# Which crystal fits? A target maximum zone-centre phonon frequency without LO shift among crystals that contain platinum

We search 12 crystals that contain platinum for a maximum zone-centre phonon frequency without LO shift of 176.08 cm⁻¹, within 5.00 cm⁻¹. Each candidate needs its own calculation. These use HSE06 in the unnamed plane-wave code. Previous calculations provide the mean nearest-neighbour distance for all candidates. They are listed in the following table.

| candidate | structure | mean nearest-neighbour distance (Å) |
|---|---|---|
| VPt | CsCl type | 2.7149 |
| Ta3Pt | Pm-3n | 2.6572 |
| PtPb2 | fluorite | 2.9167 |
| VPt | Pmma | 2.6521 |
| NbPt2 | I4/mmm | 2.7369 |
| NiPt | CsCl type | 2.5539 |
| Pt4SiGe | P4/mmm | 2.4732 |
| Hf4PdPt3Ge4 | P-43m | 2.6475 |
| AgPt | P4/nmm | 2.7884 |
| Pt2W | I4/mmm | 2.7287 |
| In2Pt | antifluorite | 2.7734 |
| PtMo | Pmma | 2.7122 |

Earlier results for crystals that contain platinum show a trend. Those with a larger mean nearest-neighbour distance mostly have a lower maximum zone-centre phonon frequency without LO shift. We use this to choose the next candidate.

Hf4PdPt3Ge4 is calculated first. Its maximum zone-centre phonon frequency without LO shift is 215.94 cm⁻¹. Too high. We move to a larger mean nearest-neighbour distance and choose PtMo (2.7122 Å). The result is 229.80 cm⁻¹. Here the rule of thumb does not hold. The result for PtMo went the wrong way. The mean nearest-neighbour distance is not the only thing that counts. We try further candidates. We are above the target. Next is AgPt, with a larger mean nearest-neighbour distance of 2.7884 Å. Its result is 179.03 cm⁻¹. The value agrees with 176.08 cm⁻¹ within the tolerance. So this crystal is the one we wanted.